**A search among crystals that contain aluminium for a given minimum direct gap**

Which of 9 crystals that contain aluminium has a minimum direct gap of 0.7 eV, within 0.1 eV? To find out, we calculate the minimum direct gap of one candidate after another with LDA (VWN) in FLEUR. These calculations start from structures that had previously been relaxed with PBEsol.

Each candidate's mean atomic mass, which is known beforehand, is given below.

```
candidate           mean atomic mass (u)
InAlN2 (I-42d)                      42.5
Al2SbAs (P3m1)                      62.7
LaAlO3 (R-3c)                       42.8
InAlN2 (P4/mmm)                     42.5
AlAs (zinc blende)                  51.0
AlIn3O6 (R3)                        46.7
AlInO3 (R3c)                        38.0
Al2SbP (R3m)                        51.7
Al4SbAs2P (Pmm2)                    51.3
```

Among crystals that contain aluminium, a higher mean atomic mass has mostly gone together with a smaller minimum direct gap in earlier results. The search uses this as a guide.

1. The search begins with Al2SbP. Its calculated minimum direct gap is 0.3 eV.
2. To bring the value up, we go to a lower mean atomic mass. The candidate AlAs, at 51.0 u, gives 1.8 eV.
3. Since the value is too high, the next candidate is Al4SbAs2P, with a higher mean atomic mass of 51.3 u. Its result is 0.7 eV.

It matches the target of 0.7 eV within the tolerance, and the search stops after three runs.